# Selecting, from crystals that contain zinc, a crystal of given formation energy

Among 9 crystals that contain zinc, one with a formation energy of -0.328 eV/atom within 0.050 eV/atom is sought. Candidates are calculated one after the other with rVV10 using VASP 6.6.1.

Each candidate is listed below together with its mean atomic mass, which is already known.

```
candidate           mean atomic mass (u)
Zn5Ge3O8 (Cm)                      42.05
ZnIn2P2Br2 (R3m)                   73.83
ZnS (zinc blende)                  48.72
ZnSb2P2I2 (R3m)                    89.24
CdZnS2 (P-6m2)                     60.48
MgZnSn2O4 (P4/nmm)                 48.89
ZnSnTeSe (Pm)                      97.67
ZnHgSn2O4 (P4/nmm)                 70.92
ZnWO4 (C2/c)                       52.20
```

Among crystals that contain zinc, a higher mean atomic mass has generally been found to accompany a higher formation energy in earlier results. The selection of candidates is guided accordingly. Starting with MgZnSn2O4, the calculated formation energy is -1.664 eV/atom. The result is below the target, which points to a crystal with a higher mean atomic mass. For ZnSb2P2I2, with a mean atomic mass of 89.24 u, the value obtained is -0.094 eV/atom. To lower the result, a candidate with a lower mean atomic mass is selected, namely ZnIn2P2Br2 (73.83 u). It yields -0.354 eV/atom. The result matches the target of -0.328 eV/atom within the tolerance, so this crystal is identified as the one sought.